### A target minimum direct gap among crystals of space group R3m

The question here is which of 12 crystals of space group R3m has a minimum direct gap of 0.462 eV, within 0.080 eV. We calculate the minimum direct gap for one candidate at a time, using PBE+D3(BJ) in CP2K 2026.2.

For each candidate, the volume per atom from earlier calculations is listed here.

```
candidate    volume per atom (Å³)
SiGeN2                      13.17
GaAlSb2                     29.15
Cd2TeSe                     31.99
AlBPN                       11.38
Zn3Cd3HgSe7                 26.19
AlInP2                      22.88
SbAsTe2Se                   27.65
AlInCdO4                    12.50
AlGaO3                      10.33
Al2SbP                      24.39
ZnAlInO4                    11.44
CsClO3                      20.59
```

In crystals of space group R3m, as earlier results show, the minimum direct gap mostly decreases as the volume per atom becomes larger. This served as our guide in the search.

We start with CsClO3, which gives 4.978 eV.

The result is above the target. We therefore pick Cd2TeSe, whose volume per atom is larger at 31.99 Å³, and obtain 0.210 eV.

A straight-line estimate through the latest two results gives a volume per atom of about 31.39 Å³. Of the candidates not yet calculated, GaAlSb2 lies nearest, at 29.15 Å³, and yields 0.339 eV.

A linear estimate from the last two results gives a volume per atom of about 26.44 Å³. The closest remaining candidate is Zn3Cd3HgSe7, at 26.19 Å³. It gives 0.152 eV.

With Zn3Cd3HgSe7 the value went the wrong way, contrary to the rule of thumb. This shows that the volume per atom alone does not decide the result, and the search goes on. To bring the value up, we take Al2SbP, which has a smaller volume per atom (24.39 Å³). This gives 0.411 eV.

Since this crystal meets the target, we stop here.